The aim was to find which of 14 crystals that contain fluorine has a density of 5.364 g/cm³ to within 0.080 g/cm³. Candidates were calculated one after another with SIESTA at the vdW-DF-C09 level. Values of the mean atomic mass, available for all candidates beforehand, are collected below.

| candidate | mean atomic mass (u) |
|---|---|
| KNiF3 (I4/mcm) | 31 |
| CsKMg2F6 (Fm-3m) | 33 |
| InF3 (ReO3 type) | 43 |
| SrClF (half-Heusler) | 47 |
| NaBrF6 (R-3) | 27 |
| K2AgF4 (I4/mmm) | 37 |
| InOF (Fddd) | 50 |
| SrClF (P4/nmm) | 47 |
| YH2F (P4/mmm) | 27 |
| Ca2Fe2S2OF2 (I4/mmm) | 34 |
| Cs2BrF (P4/mbm) | 91 |
| Ba2Fe2S2OF2 (I4/mmm) | 56 |
| BaSrCl2F2 (R-3m) | 56 |
| Na2PdF4 (P2_1/c) | 33 |

Among crystals that contain fluorine, a higher mean atomic mass has been found in earlier results to go mostly with a higher density, and the selection was guided accordingly.

The first candidate was CsKMg2F6, for which a density of 3.992 g/cm³ was obtained.

A crystal with a higher mean atomic mass was required, since the result was too low. For Ba2Fe2S2OF2, with 56 u, the calculation yielded 5.361 g/cm³.

This crystal is therefore the one that was sought, and the search was ended.